# Finding the pressure at which NiRu3 (Pmmm) reaches the wanted lattice parameter b

At what pressure does the lattice parameter b of NiRu3 (Pmmm) come to 3.6867 Å, within 0.0010 Å? The runs below, done with PBEsol in VASP, answer this. Keep in mind that we can run it at 0, 2.5, 5 and 7.5 GPa, and at no other setting.

At 0 GPa, the first calculation gave 3.7057 Å. Up to now the value is too high. It is known that pressure usually shortens the lattice parameters. Following that, the search moves on to 2.5 GPa, where the result is 3.6959 Å. Going by a straight line through the last two points, the target should be reached near 4.8 GPa. The nearest available setting, 5 GPa, gave 3.6862 Å. That meets the target within the tolerance, so there was no need to go further. In all, the search used three runs.